**Selecting a crystal from films that contain oxygen by its ionisation energy**

The aim of this numerical experiment is to find, among 10 films that contain oxygen, one whose ionisation energy is 8.1 eV within 0.1 eV. The ionisation energy is calculated with PBEsol in Quantum ESPRESSO, one candidate at a time.

Earlier calculations provide the mean nearest-neighbour distance for every candidate, and these values are collected in the table below.

```
candidate        crystal structure    film  mean nearest-neighbour distance (Å)
Ba2LaSbO6(010)                C2/m   9.1 Å                                2.157
SnSO(001)                    P2_13   5.7 Å                                2.166
InGaZnO4(11-20)                R3m   8.3 Å                                1.944
YNbO4(001)                    P2/c  13.1 Å                                1.945
BeO(110)                  P4_2/mnm  14.7 Å                                1.595
ZrHfO4(010)                 P2_1/m   7.1 Å                                2.008
LiInO2(110)               I4_1/amd   6.1 Å                                1.939
CO2(100)                  P4_12_12   4.0 Å                                1.244
LaTaN2O(110)                  Fmmm   8.4 Å                                2.061
LiIO3(10-10)                  P6_3  18.7 Å                                1.878
```

Since earlier results for films that contain oxygen show a lower ionisation energy mostly accompanying a larger mean nearest-neighbour distance, this relation serves as a guide in the search.

For LiIO3(10-10), with which the search opens, the result is 6.5 eV. The result is below the target, so we continue with BeO(110), a candidate with a smaller mean nearest-neighbour distance (1.595 Å), and obtain 7.2 eV. This is too low, so the next candidate should have a smaller mean nearest-neighbour distance. We choose CO2(100), whose mean nearest-neighbour distance is 1.244 Å, and obtain 8.1 eV. With this value inside the tolerance, the crystal sought has been found, and the search ends after three runs.